**Screening films with (111) faces by surface energy**

Which of 16 films with (111) faces gives a surface energy of 2.484 J/m²? We accept results within 0.100 J/m². Calculations use PBEsol in VASP 6.6.1, one candidate at a time. The table below shows the mean nearest-neighbour distance for each candidate. These values come from earlier calculations.

```
candidate      crystal structure    film  mean nearest-neighbour distance (Å)
CuAu3(111)            Cu3Au type   4.6 Å                                2.693
LiAu3(111)            Cu3Au type   4.6 Å                                2.794
ScIn3(111)            Cu3Au type   5.1 Å                                2.998
Ti2Ni(111)          antifluorite  10.0 Å                                2.479
FeCo3(111)            Cu3Au type   6.0 Å                                2.436
HfAl3(111)            Cu3Au type  21.1 Å                                2.831
PbF2(111)               fluorite  17.0 Å                                2.490
Te(111)                    Pm-3m  10.9 Å                                3.076
FeNi3(111)            Cu3Au type   4.0 Å                                2.385
FePt3(111)            Cu3Au type   4.5 Å                                2.609
Co3Au(111)            Cu3Au type   6.3 Å                                2.443
Cs2SnCl6(111)              Fm-3m  17.9 Å                                2.710
PtRu3(111)            Cu3Au type   4.4 Å                                2.557
Cs2HfCl6(111)              Fm-3m  11.9 Å                                2.694
LaTl3(111)            Cu3Au type  11.1 Å                                3.320
Au(111)                      bcc   7.5 Å                                2.728
```

Among films with (111) faces, a larger mean nearest-neighbour distance mostly goes with a lower surface energy. This comes from earlier results. It helps us pick the next candidate.

1. The first candidate is LaTl3(111). Its surface energy comes out as 0.708 J/m².
2. Below target. The next choice is LiAu3(111), with a smaller mean nearest-neighbour distance of 2.794 Å. Its result is 0.912 J/m².
3. Since the value is too low, we look for a smaller mean nearest-neighbour distance. FeCo3(111) has 2.436 Å. It gives 2.510 J/m².

This crystal meets the target of 2.484 J/m² within the tolerance. We stop here, after three runs.